Among 13 crystals of space group I-4m2, which reaches a volume per atom of 23.400 Å³ to within 0.600 Å³? Calculations with VASP at the PBEsol level, one crystal at a time, decide it. Listed below is the mean atomic mass of each candidate, already known:

| candidate | mean atomic mass (u) |
|---|---|
| B3SbP2 | 36 |
| InGeSbTe4 | 117 |
| GeBiSbSe4 | 103 |
| NbVO4 | 35 |
| HfTi2GeO8 | 40 |
| Si4SnC5 | 29 |
| LaTaSiGeO8 | 46 |
| AlCoNiRh | 62 |
| Zn7Se2S5 | 55 |
| Ti2SiGeO8 | 27 |
| Al2BP3 | 26 |
| Ga2CuSbS2 | 65 |
| Zn3Se2S | 64 |

Earlier results for crystals of space group I-4m2 show that those with a higher mean atomic mass mostly have a larger volume per atom, which guides the choice.

First up is Si4SnC5: 11.366 Å³. Below the target, hence Ga2CuSbS2 next, whose mean atomic mass of 65 u is higher. Result: 21.560 Å³. Since the value is too low, we pick GeBiSbSe4 with its higher mean atomic mass (103 u) and obtain 26.047 Å³. The search ends without a match. The results so far and the search rule put the wanted mean atomic mass between 65 u and 103 u, and no untried candidate falls in that range. The closest result was that of Ga2CuSbS2, at 21.560 Å³.